### Tuning the density of Zr2HfCN2 (P3m1) through the biaxial strain in the (11-20) plane

To find the biaxial strain in the (11-20) plane at which Zr2HfCN2 (P3m1) attains a density of 9.146 g/cm³, within 0.020 g/cm³, we performed a series of PBE calculations with VASP. Since runs are possible only at -3, -2, -1 and 0 %, the answer is restricted to these values.

An initial calculation at 0 % yields 9.021 g/cm³. It is known that stretching a crystal usually lowers its density. As the current result was too low, this pointed to −1 % as the next setting, and the run there gave 9.148 g/cm³. This value lies within the tolerance, so the search was complete after two runs.